The question for NaLiCu2Se2 (P4mm) is at which strain along [001] under uniaxial stress its density reaches 4.759 g/cm³, within 0.008 g/cm³. We are answering it with PW91 calculations in GPAW. Runs are only possible at -3, -1.5, 0, +1.5 and +3 %.

Starting from 0 %, we get 4.775 g/cm³. So far the result is too high. Since stretching a crystal usually lowers its density, we moved to +3 % next, and that gave 4.695 g/cm³. The target lies between the results at 0 % and +3 %, so we went to +1.5 %, in between. It gives 4.735 g/cm³. Settings 0 % and +1.5 % are neighbours, and the target of 4.759 g/cm³ lies between their results, but neither result is within the tolerance. The closest is 0 %, with 4.775 g/cm³. A straight line between the two results reaches 4.759 g/cm³ at about +0.6 %.